### On the biaxial strain in the (001) plane required for a given volume per atom of PbS (rock salt)

The aim is to find the biaxial strain in the (001) plane at which the volume per atom of PbS (rock salt) equals 28.2 Å³, within a tolerance of 0.1 Å³. The calculations use r2SCAN in VASP 6.6.1. The set of settings at which calculations were possible is limited to 0, +1.2, +2.4 and +3.6 %.

The first calculation, at 0 %, gives 26.7 Å³.

Given that the present result is too low, and given that stretching a crystal usually gives it more volume, the appropriate next setting is +2.4 %. It gives 27.8 Å³.

A linear estimate from the last two runs places the target near +3.3 %. The closest setting that can be used is +3.6 %, and there the value is 28.4 Å³.

The search ends without a suitable setting. Although 28.2 Å³ lies between the results for +2.4 % and +3.6 %, which are adjacent among the available settings, both fall outside the tolerance. Of these, +3.6 % comes closest, giving 28.4 Å³, and a straight line between the two results would reach the target near +3.2 %.